### Control of the minimum optical phonon frequency of VFeSb (half-Heusler) through the pressure

We sought the pressure at which the minimum optical phonon frequency of VFeSb (half-Heusler) reaches 230 cm⁻¹, within 1 cm⁻¹. The minimum optical phonon frequency was calculated with PBEsol in VASP. Only 0, 2, 4, 6 and 8 GPa are available as settings for the runs.

A first calculation at 0 GPa yields 223 cm⁻¹.
Since the first run used an extreme setting and came out too low, the search could only continue in one direction. 4 GPa was next and gave 233 cm⁻¹.
From a straight line through the last two results, the target lies at about 2.8 GPa. At 2 GPa, the closest setting, the value is 228 cm⁻¹.
The search ended without a setting that meets the tolerance. The results for the neighbouring settings 2 GPa and 4 GPa bracket the target of 230 cm⁻¹, yet both miss it. 2 GPa comes closest, at 228 cm⁻¹. A linear fit between the two points crosses the target at about 2.8 GPa.